This problem asks for the share of Zn replaced by Mg that brings the lattice parameter b of Zn3Hg2Te3S2 (Cm) to 4.269 Å, within 0.006 Å. Each run is a PBEsol calculation in VASP 6.6.1. The settings for which runs can be made are limited to 0, 33.3, 50, 83.3 and 100 %. Values between or beyond these cannot be calculated.

The initial calculation at 83.3 % yields 4.344 Å.

This value is too high. Since a single run does not show in which direction to move, a second run is made at 33.3 %. It gives 4.272 Å. This lies within the tolerance of the target value, and no further runs are needed.